At which share of Cd replaced by Mg does the band gap of ZnCd3Te4 (Cm) reach 2.1 eV, within 0.1 eV? We answer this with calculations using G0W0@HSE06 in VASP. The crystal structures were relaxed beforehand with a different method, PBEsol. Only the following settings can be used in a run: 0, 33.3, 66.7 and 100 %.

The first setting tried is 100 %, which gives 3.2 eV. The result of the first run, made at the edge of the range of settings, was above the target. This leaves settings on one side only. Of these, 66.7 % is run next, with the result 2.9 eV. The last step went the right way but not far enough. The next run is further on, at 33.3 %. It gives 2.4 eV. A linear estimate from the last two runs puts the target near 13 %. We use the closest available setting, 0 %. It gives 2.0 eV. No further runs are needed, because this value is within the tolerance. In total, the search took four runs.